Aim of this experiment: find, among 15 crystals of three elements, one with a minimum optical phonon frequency of 172 cm⁻¹ (tolerance 5 cm⁻¹). Method: PET-OMat-S in UPET 0.3.1, one candidate after the other.

We begin from values obtained in earlier calculations. The bulk modulus of each candidate is shown below.

| candidate | bulk modulus (GPa) |
|---|---|
| Al6NiRu (P-6m2) | 125.04 |
| ZnAgPt2 (P4/mmm) | 159.80 |
| NaRhGe3 (I4mm) | 70.20 |
| Mn5Co4Pt (P4/mmm) | 197.78 |
| Zn2CoAu (P4/mmm) | 132.23 |
| Cd3Ni3S4 (Pm) | 51.48 |
| TaVC2 (R-3m) | 284.55 |
| Ni3SO6 (R3) | 157.49 |
| NiCuSn2 (P-6m2) | 90.20 |
| K3Fe2Cl7 (I4/mmm) | 21.82 |
| ZrTiN2 (P4/mmm) | 254.77 |
| MnFe2Ni3 (P2/m) | 119.14 |
| FeNiPt (P3m1) | 194.08 |
| ZrMoN2 (P-3m1) | 258.88 |
| Sc5Al3N8 (C2/m) | 208.03 |

Earlier results for crystals of three elements show that those with a higher bulk modulus mostly have a higher minimum optical phonon frequency. This guides the choice of the next candidate.

For ZrTiN2, the first candidate, the minimum optical phonon frequency is 216 cm⁻¹.

Too high. The next candidate should have a lower bulk modulus, so we take FeNiPt, whose bulk modulus is 194.08 GPa. Result: 85 cm⁻¹.

We are below the target and go to a higher bulk modulus: the calculation for Sc5Al3N8, with a bulk modulus of 208.03 GPa, yields 172 cm⁻¹.

This value matches the target of 172 cm⁻¹, so the crystal is the one sought, and we stop here.